## Which of the sheets that contain indium has the desired in-plane Young's modulus?

The question is which of 10 sheets that contain indium has an in-plane Young's modulus of 62.16 N/m, within 0.90 N/m. The in-plane Young's modulus was calculated for one candidate at a time, with PBE in CP2K 2026.2. Earlier calculations provide the mean nearest-neighbour distance for every candidate, as shown in the following table.

```
candidate,mean nearest-neighbour distance (Å)
InBiPCl,2.789
InBiPI,2.937
InS,2.559
GaInS2,2.466
GaInTe2,2.732
In2SeS,2.624
In2Te3,2.964
InSbSe3,2.800
GaInSe2,2.602
InSbS3,2.666
```

The choice of the next candidate is guided by earlier results for sheets that contain indium, in which a larger mean nearest-neighbour distance mostly coincided with a lower in-plane Young's modulus.

1. The first candidate is InS, with a calculated in-plane Young's modulus of 52.41 N/m.
2. Too low, so GaInS2 was next, as its mean nearest-neighbour distance of 2.466 Å is smaller. The result was 62.13 N/m.

This is the crystal in question, and the search ends after two runs.